A series of r2SCAN calculations with VASP 6.6.1 was used to identify the thickness of a film with (11-20) faces at which the ionisation energy of Al3GaP2N2 (P3m1) comes to 5.589 eV, within 0.040 eV. Calculations are available only at the following settings: 3.5, 5.2, 7 and 8.7 Å.

We began at 3.5 Å, which yields 6.042 eV.

Since the initial calculation was performed at the extreme setting and already exceeded the target, the search could continue in one direction only. The setting 5.2 Å was examined next and yielded 5.615 eV. The result is within the tolerance, so no further runs were required.